### Searching films with (11-20) faces that contain yttrium for a target density of states near the Fermi level

The aim is to find, among 12 films with (11-20) faces that contain yttrium, one whose density of states near the Fermi level is 1.48 states/eV per atom to within 0.04 states/eV per atom. Each candidate is calculated in turn with PBEsol, using VASP. The table below lists the mean nearest-neighbour distance for each candidate, taken from earlier calculations.

```
candidate      crystal structure                     film  mean nearest-neighbour distance (Å)
Y(11-20)                     hcp                    9.0 Å                                3.415
YScC(11-20)                    –   7 Å, Sc at the surface                                2.195
Y2HfB6(11-20)                  –  10 Å, Hf at the surface                                2.037
YTiC(11-20)                    –   7 Å, Ti at the surface                                2.124
Y2ZrB6(11-20)                  –  10 Å, Zr at the surface                                2.041
Y2MgC2(11-20)              P-6m2                    5.6 Å                                2.232
Y2C(11-20)                     –    7 Å, Y at the surface                                2.279
LuYPCl(11-20)                R3m                    3.9 Å                                2.587
YB2(11-20)                P6/mmm                    6.5 Å                                1.937
Y2AlB6(11-20)                  –  10 Å, Al at the surface                                2.038
Li3Y2(11-20)                   –    8 Å, Y at the surface                                3.035
Lu2YB6(11-20)                  –   10 Å, Y at the surface                                2.025
```

For films with (11-20) faces that contain yttrium, earlier calculations suggest that the mean nearest-neighbour distance and the density of states near the Fermi level tend to rise together: a larger mean nearest-neighbour distance mostly means a higher density of states near the Fermi level. That guides which candidate to try.

To start, we calculate Y(11-20) and get 1.95 states/eV per atom. The value lies above the target, and Li3Y2(11-20), whose mean nearest-neighbour distance of 3.035 Å is smaller, is tried next. The result is 1.46 states/eV per atom. This is the crystal we were looking for, so the search stops here.